### Screening crystals that contain copper for a specified volume per atom

The target is a volume per atom of 13.737 Å³, within 0.500 Å³, among 11 crystals that contain copper. Calculations with PBEsol+D3 in GPAW 26.7.0 were done for one candidate at a time.

The mean atomic mass was already available for all the candidates and is listed below.

```
candidate          mean atomic mass (u)
CuSe (P4_2/mmc)                      71
CaCuAs (P6_3/mmc)                    60
CuSbCl4 (P2/m)                       55
CuSbBr4 (P2/m)                       84
CuO (P4_2/mmc)                       40
InCuO2 (P6_3/mmc)                    53
KCuP (P6_3/mmc)                      45
CuSbI4 (P2/m)                       115
CuS (P4_2/mmc)                       48
CaCuP (P6_3/mmc)                     45
Cu3AsS4 (P-43m)                      49
```

The choice of candidates was guided by earlier results for crystals that contain copper, in which a higher mean atomic mass is mostly accompanied by a larger volume per atom.

1. First, CuSbCl4 was calculated, and the result is 22.508 Å³.
2. As this is too high, a crystal with a lower mean atomic mass was needed, and CuO, at 40 u, gives 10.646 Å³.
3. Since the result is too low, I moved to InCuO2, whose mean atomic mass is higher at 53 u, and this gives 13.477 Å³.

Since this is within the tolerance, the search ended here with the crystal that was being looked for, having needed three runs.